Screening of crystals of three elements for a target minimum direct gap

It is to be found which of 15 crystals of three elements reaches a minimum direct gap of 2.920 eV to within 0.100 eV. For this, PBEsol calculations in CP2K are run on one candidate at a time. Below, the candidates are listed together with their mean nearest-neighbour distance, known from earlier calculations.

```
candidate	mean nearest-neighbour distance (Å)
ScInN2 (P4/mmm)	2.284
Hf2SN2 (P-3m1)	2.230
KBrO3 (R3m)	1.942
CdGeP2 (I-42d)	2.408
TiGeO3 (cubic perovskite)	2.083
YTaO4 (P2/c)	1.969
InB3N4 (P-43m)	1.713
HfGeO4 (P-42_1m)	1.953
Al2SbP (R3m)	2.465
PbZrO3 (cubic perovskite)	2.258
LiYO2 (P6_3/mmc)	1.901
Lu2Ge2O5 (P-3m1)	2.261
Li3Ag5O4 (C2/m)	1.918
BiFeO3 (R3c)	2.026
CaTiO3 (R3m)	1.986
```

For crystals of three elements, it is known from earlier results that a larger mean nearest-neighbour distance mostly goes with a smaller minimum direct gap. Candidates are chosen with this in mind. A first calculation was made for YTaO4, giving 4.503 eV. The last result lies above the target, which points to a crystal with a larger mean nearest-neighbour distance. PbZrO3, at 2.258 Å, produces 2.316 eV. The linear estimate based on the last two results is a mean nearest-neighbour distance of about 2.178 Å. Since Hf2SN2, with 2.230 Å, comes nearest among the remaining candidates, it was chosen, and 1.954 eV was found. The result for Hf2SN2 moved away from the target, against the rule of thumb, so the mean nearest-neighbour distance is evidently not all that counts. The search was continued. To bring the result up, a candidate with a smaller mean nearest-neighbour distance is needed. The next calculation is for TiGeO3, with a mean nearest-neighbour distance of 2.083 Å, and gives 2.056 eV. Since the result was too low, CaTiO3 was chosen next for its smaller mean nearest-neighbour distance of 1.986 Å. A value of 2.946 eV was obtained. The result matches the target, 2.920 eV, and this crystal is accepted. The search is completed after five runs.